### Finding the thickness of a film with (100) faces that gives WO2 (rutile) a set work function

Task: find the thickness of a film with (100) faces at which the work function of WO2 (rutile) reaches 6.287 eV within 0.020 eV, using PBEsol calculations in VASP. The search is restricted to the settings 5, 7.4, 9.9 and 12.4 Å.

Start at 7.4 Å, which gives 6.072 eV. Too low, but which way to go is not yet known. At 12.4 Å: 5.969 eV.

Wrong direction, so the next run goes to the other side, at 5 Å: 6.274 eV. The result is close enough to 6.287 eV, so the search is complete after three runs.